Among 9 crystals of three elements, a crystal with a mean nearest-neighbour distance of 2.330 Å, to within 0.020 Å, was sought. Candidates were calculated one after another with PET-OMat-S+D3(BJ), using UPET.

The candidates are listed below together with their mean atomic mass, which was known in advance.

| candidate | mean atomic mass (u) |
|---|---|
| YScN2 (P-4m2) | 40.5 |
| ScAuCl4 (C2/m) | 64.0 |
| Sn3SeS5 (P3m1) | 66.2 |
| Zn2PCl (P3m1) | 49.3 |
| Zn2PI (P3m1) | 72.2 |
| Sc5GaN6 (P-6m2) | 31.5 |
| GaSbSe3 (Pnma) | 85.7 |
| MgZnO2 (P4/mmm) | 30.4 |
| Zn2PBr (P3m1) | 60.4 |

Earlier work on crystals of three elements had shown a general tendency for a higher mean atomic mass to accompany a larger mean nearest-neighbour distance, and the search followed this tendency. The first calculation, for MgZnO2, yielded 2.125 Å. As the value fell short of the target, the next candidate was Zn2PCl, whose mean atomic mass was higher at 49.3 u. The result was 2.341 Å. The crystal was therefore the one sought, and the search concluded.